Selecting a crystal from crystals of space group P-3m1 by its mean nearest-neighbour distance

This part of the report searches 10 crystals of space group P-3m1 for one with a mean nearest-neighbour distance of 2.916 Å, within 0.030 Å, and the mean nearest-neighbour distance of each candidate is calculated in turn with LDA in ABINIT.

Each candidate is listed below together with its mean atomic mass, which was known in advance.

| candidate | mean atomic mass (u) |
|---|---|
| NiCuSb2 | 91.4 |
| ZrHfS4 | 66.3 |
| CdPb2SeS2 | 111.7 |
| Ba2SrHg3 | 160.7 |
| Y3Zn2Tl | 100.3 |
| SnPb2SeS2 | 112.7 |
| ZnBe2Cu3 | 45.7 |
| VMoC2 | 42.7 |
| CuPtSb2 | 125.5 |
| MgPb2SeS2 | 97.0 |

Among crystals of space group P-3m1, previous results suggest that when the mean atomic mass is higher, the mean nearest-neighbour distance is mostly larger too, so this relation was used to select candidates.

Starting with Ba2SrHg3, the mean nearest-neighbour distance comes out as 3.393 Å. This is too high, so the next candidate should have a lower mean atomic mass: SnPb2SeS2, with a mean atomic mass of 112.7 u, which gives 2.908 Å. As this falls within the allowed deviation from 2.916 Å, this crystal is the one that was sought, and the search stopped here.